Among 11 crystals of space group R32 that contain oxygen, the one with a formation energy of -2.4079 eV/atom, within 0.0500 eV/atom, is sought. Candidates are calculated one after another with PBE, using SIESTA 5.4.2. The table below lists each candidate together with its mean atomic mass, which is already known.

```
candidate  mean atomic mass (u)
NaLiTa2O6                    49
ScGaO3                       33
LuYAl2O6                     41
ScBiO3                       60
MgHfAl2O6                    35
RbLiTa2O6                    55
CaHfRu2O6                    52
GaInO3                       47
Ta2CuAgO6                    63
LaSc2BO6                     34
LaIn2BO6                     48
```

Earlier results for crystals of space group R32 that contain oxygen show that a higher mean atomic mass mostly goes with a higher formation energy. This tendency guided the choice of candidates.

Starting with LuYAl2O6, the calculated value is -3.3165 eV/atom. Since the result is too low, RbLiTa2O6 is chosen next for its higher mean atomic mass of 55 u. Its calculated value is -2.7104 eV/atom. The straight line through the two latest results indicates a mean atomic mass of about 62 u. Among those left, Ta2CuAgO6, at 63 u, is nearest. It yields -2.0180 eV/atom. A straight line through the last two results puts the target at a mean atomic mass of about 58 u. Of the remaining candidates, ScBiO3 comes nearest, with 60 u, and gives -2.3923 eV/atom. This crystal is therefore the one sought.